The task was to find the biaxial strain in the (0001) plane at which the in-plane stress of Li2TaNbO6 (R3) reached 1.92 GPa, within 0.40 GPa. This was determined with SevenNet-l3i5 calculations in SevenNet. The available runs covered -2, -1, +1 and +2 %, and nothing in between or beyond.

A first calculation at +2 % returned 3.81 GPa. It was known that more stretching needs more tensile stress. As the current value was too high, the search moved to +1 %, which gave 1.99 GPa. The run at +1 % gave 1.99 GPa, which met the target of 1.92 GPa. In total, two runs were needed.